At which biaxial strain in the (001) plane does the mean nearest-neighbour distance of Ti2SiGe (C2/m) reach 2.644 Å, within 0.002 Å? We answer this with r2SCAN calculations in VASP. Only the settings -1, 0, +1 and +2 % are available for runs.

A first run at -1 % yields 2.612 Å. The current result is too low, and stretching a crystal usually moves its atoms apart. The search therefore moves to +1 % and obtains 2.634 Å. A straight line through the two latest runs hits the target near +1.9 %, so the next run is at +2 %. It gives 2.645 Å. This meets the target of 2.644 Å within tolerance, and the search ends after three runs in total.

The following table gives every run from this page in the order it was made.

| strain (%) | mean nearest-neighbour distance (Å) |
|---|---|
| -1 | 2.612 |
| 1 | 2.634 |
| 2 | 2.645 |